Out of 12 crystals that contain nitrogen, we wanted the one whose minimum direct gap is 6.025 eV, give or take 0.200 eV. Each candidate was calculated in turn with TASK, using GPAW. The crystal structures themselves had been relaxed beforehand with a different method, PBE.

Before starting, we already had the mean atomic mass for all candidates, given in the following table.

| candidate | mean atomic mass (u) |
|---|---|
| GaN (rock salt) | 41.9 |
| ZnSiN2 (R3m) | 30.4 |
| SrCN2 (R-3m) | 31.9 |
| GaN (NiAs type) | 41.9 |
| AlBN2 (P3m1) | 16.5 |
| InN (wurtzite) | 64.4 |
| MgCN2 (R-3m) | 16.1 |
| Zr3Sn3N8 (R3) | 53.0 |
| Sc2GaN3 (P-3m1) | 33.6 |
| InBN2 (P3m1) | 38.4 |
| Sc2InN3 (Immm) | 41.1 |
| Zr3Ge3N8 (R3) | 43.1 |

A helpful pattern from earlier work on crystals that contain nitrogen is that those with a higher mean atomic mass mostly have a smaller minimum direct gap. We can use that to decide which candidate to try. The search begins with GaN (NiAs type). Its minimum direct gap is 2.339 eV. The value is too low. Going to a lower mean atomic mass leads to AlBN2 at 16.5 u, which gives 6.132 eV. That is close enough to 6.025 eV, so the search stops with this crystal.